Which of 11 crystals that contain zinc has a refractive index of 2.48, within 0.01? We calculate the refractive index with PBE in the unnamed plane-wave code, one candidate after another.

The table below collects the band gap of every candidate from earlier calculations.

```
candidate      structure  band gap (eV)
ZnSiN2            Pna2_1           3.20
ZnGeN2            P2_1/c           1.47
Cs2LaYZn2Te6        C2/m           1.53
ZnAl2Se4             I-4           2.15
LiZnPS4              I-4           2.68
Mg3ZnSe4           P-43m           2.08
Zn3CdSeS3             Cm           1.45
ZnGeN2            Pna2_1           1.66
Mg3Zn3TeSe3S2       P31m           1.63
Mg2ZnO3            P-3m1           2.91
MgZn4S5              R3m           2.15
```

The choice follows a trend from earlier results for crystals that contain zinc: where the band gap is larger, the refractive index is mostly lower. Our first calculation, for ZnSiN2, gives a refractive index of 2.28. To bring the result up, we take a crystal with a smaller band gap, namely LiZnPS4 at 2.68 eV. Its result is 2.19. The rule of thumb fails for LiZnPS4, whose result moves away from the target. Other factors besides the band gap play a part. Since the result is too low, the next candidate has a smaller band gap. We choose ZnGeN2 (Pna2_1) (1.66 eV) and obtain 2.48. The result matches the target within the tolerance, which identifies this crystal as the one sought.